### Searching among crystals of space group R3m for a given volume per atom

In this exercise, the volume per atom of 10 crystals of space group R3m is calculated candidate by candidate with SCAN in VASP, until one is found at 29.91 Å³ within 0.70 Å³.

The mean atomic mass of each candidate is already known and is listed below.

```
candidate   mean atomic mass (u)
MgZnSeS                     50.2
BiSb6As                    126.8
V2NiPtSi2                   68.6
AlGa2In2P5                  55.1
GaInSbN                     80.1
MgGeN2                      31.2
InBSbN                      65.3
AlBAs2                      46.9
TiN                         30.9
AlInBiAs                   106.4
```

Since earlier results for crystals of space group R3m show that a higher mean atomic mass mostly accompanies a larger volume per atom, we let the mean atomic mass guide the choice.

1. The search starts at TiN, whose calculated volume per atom is 9.60 Å³.
2. As the result is too low, we proceed to BiSb6As, whose mean atomic mass of 126.8 u is higher. The calculation gives 30.13 Å³.

The result matches the target of 29.91 Å³ within the tolerance, so this is the crystal we were looking for.